# Finding the strain along [1-100] under uniaxial stress that gives MgCd2Te2Se (P3m1) a chosen mean nearest-neighbour distance

For MgCd2Te2Se (P3m1), which strain along [1-100] under uniaxial stress gives a mean nearest-neighbour distance of 2.715 Å, to within 0.001 Å? Calculations with PBEsol, run in VASP 6.6.1, will tell us. Calculations are possible at -2.4, -1.6, -0.8 and 0 %, but not at any setting in between.

We start at -0.8 %, which gives 2.712 Å. The value so far is too low. Since stretching a crystal usually moves its atoms apart, the next setting should be 0 %, which gives 2.715 Å. This is within the tolerance, so the search stops here.